Calculations with PET-OMAD-S in UPET determine the biaxial strain in the (110) plane at which the density of InCuSe2 (I-42d) comes to 5.734 g/cm³, within 0.005 g/cm³. The available settings are limited to -0.5, 0, +0.5 and +1 %.

The run at 0 % comes first and gives 5.795 g/cm³. So far the value was too high. The next setting, +1 %, lies on the side indicated by the fact that stretching a crystal usually lowers its density. Its result was 5.734 g/cm³. This is within the tolerance. The search ends after two runs.